Calculations with LDA in CP2K are used to search 11 selenium-doped crystals for a substitution energy of -0.92 eV, within 0.10 eV. One candidate is calculated at a time.

Values of the distance to the site's neighbours from earlier calculations are available for all candidates and are tabulated below.

| candidate | crystal structure | defect | mean distance to neighbours (Å) |
|---|---|---|---|
| Sb2Te3 | R-3m | Se-doped, cell of 35 atoms | 2.81 |
| P | Cmce | Se-doped, cell of 24 atoms | 2.42 |
| InN | wurtzite | Se-doped, cell of 48 atoms | 2.09 |
| Y2AsBr3 | P4/mmm | Se-doped, cell of 24 atoms | 2.86 |
| HgS | zinc blende | Se-doped, cell of 32 atoms | 2.62 |
| Cu3TeS3Cl | R3m | Se-doped, cell of 32 atoms | 2.36 |
| Al5InSb6 | Pm | Se-doped, cell of 24 atoms | 2.60 |
| In3AsPN | P3m1 | Se-doped, cell of 24 atoms | 2.65 |
| Al3Ga4BAs4N4 | P3m1 | Se-doped, cell of 32 atoms | 2.38 |
| TeS3 | Im-3m | Se-doped, cell of 32 atoms | 2.60 |
| SiPCl | Cc | Se-doped, cell of 30 atoms | 2.27 |

Within selenium-doped crystals, earlier results show a lower substitution energy for most of those with a larger distance to the site's neighbours. This serves as a guide in choosing among the candidates.

Starting with Se-doped Cu3TeS3Cl, the calculation yields a substitution energy of 1.63 eV.

To lower the result, the next crystal has a larger distance to the site's neighbours: Se-doped Sb2Te3, at 2.81 Å. Its calculation gives -0.07 eV.

The result lies above the target, so Se-doped Y2AsBr3 is taken next because of its larger distance to the site's neighbours of 2.86 Å. It gives -1.79 eV.

Outcome: the target of -0.92 eV was not reached. Taken together with the guiding rule, the results so far place the wanted distance to the site's neighbours between 2.81 Å and 2.86 Å. No candidate not yet tried has a value in that interval, and the search has accordingly been stopped. The closest value obtained was -0.07 eV, for Se-doped Sb2Te3.